# Tuning the electronic permittivity of Al2AsP (P3m1) by biaxial strain in the (0001) plane

We searched for the biaxial strain in the (0001) plane that brought the electronic permittivity of Al2AsP (P3m1) to 8.872, to within 0.006, using PBEsol calculations in VASP. Only a fixed set of settings was available for the simulations: -0.75, 0, +0.75 and +1.5 %.

At 0 %, the starting point, the result was 8.900. Too high, and with only one point the direction was unknown. A second run at +0.75 % gave 8.941. The last two runs, joined by a straight line, pointed to roughly -0.51 %. At -0.75 %, the closest setting on offer, the result was 8.871. With that, the target of 8.872 was met, and the search stopped.

The table that follows records all the runs in the order they took place.

| strain (%) | electronic relative permittivity |
|---|---|
| 0 | 8.900 |
| 0.75 | 8.941 |
| -0.75 | 8.871 |